The aim here is to find the biaxial strain in the (001) plane that gives CuSnO2 (P4mm) an in-plane stress of 1.689 GPa, within 0.200 GPa. I ran the calculations with rev-vdW-DF2 in VASP. Runs can be done at -1, -0.5, +0.5 and +1 % and at no other setting.

I began with a run at -1 % and got -2.098 GPa. At this point the result was too low. It is known that more stretching needs more tensile stress, and that told me which side to search on. The next setting was -0.5 %, with a result of -1.054 GPa. A straight line through the last two runs reaches the target at about +0.81 %. The nearest setting available is +1 %, and it gave 1.745 GPa. Since this lies within the tolerance, no further runs were needed. The search took three runs in total.